**Share of Nd replaced by La as a handle on the volume per atom of Nd2Zr2O7 (Fd-3m)**

In this exercise, the share of Nd replaced by La is varied until the volume per atom of Nd2Zr2O7 (Fd-3m) lies within 0.03 Å³ of 14.08 Å³. The volume per atom is calculated with PBEsol in VASP. Keep in mind that calculations are possible at 0, 25, 50, 75 and 100 % only.

Starting at 50 %, the result is 13.80 Å³.

The value is too low. One run alone does not tell the direction, so we try 0 % next and get 13.53 Å³.

Since the last step went the wrong way, we go to 75 % instead and obtain 13.94 Å³.

Right direction, but not far enough yet. A run at 100 % gives 14.07 Å³.

Since this is within the tolerance, no further runs are needed. In total the search took four runs.